For 10 crystals of space group C2, the effective hole mass is calculated successively with PBE in GPAW 26.7.0 until one is found with a value of 2.3 mₑ, within 0.1 mₑ. For each candidate the band gap is known from prior calculations, as set out below.

```json
[
  {"candidate": "Ge3Sn3N8", "band gap (eV)": 0.4},
  {"candidate": "ZnHg2Se3", "band gap (eV)": 1.0},
  {"candidate": "CdSi2PbO7", "band gap (eV)": 1.1},
  {"candidate": "Au2AsPO8", "band gap (eV)": 1.7},
  {"candidate": "HfSi4Ge2SnO16", "band gap (eV)": 3.7},
  {"candidate": "ZnHg2S3", "band gap (eV)": 1.6},
  {"candidate": "CsRb3Ga4S8", "band gap (eV)": 2.9},
  {"candidate": "GaHgTeSe", "band gap (eV)": 1.0},
  {"candidate": "Mg2Ge2As3P", "band gap (eV)": 0.8},
  {"candidate": "Ge3Pb2C5", "band gap (eV)": 1.0}
]
```

Among crystals of space group C2, previous calculations indicate that a larger band gap generally accompanies a larger effective hole mass. The search is directed accordingly. The search begins with ZnHg2S3, for which the calculation gives 0.8 mₑ. Since the value falls short of the target, the search turns to a crystal with a larger band gap, namely HfSi4Ge2SnO16 (3.7 eV). The result is 3.7 mₑ. The last two results, taken along a straight line, suggest a band gap near 2.7 eV. Among those not yet calculated, CsRb3Ga4S8 comes closest at 2.9 eV. Its result is 3.6 mₑ. The value lies above the target. The next candidate is therefore Au2AsPO8, with a smaller band gap of 1.7 eV, and its calculation yields 2.5 mₑ. Taken together with the guiding rule, the results place the band gap of the desired crystal between 1.6 eV and 1.7 eV, in keeping with the target of 2.3 mₑ. No candidate yet to be examined has a band gap in this range, and the search therefore concluded without a result. Of the crystals computed, Au2AsPO8 came closest, with 2.5 mₑ.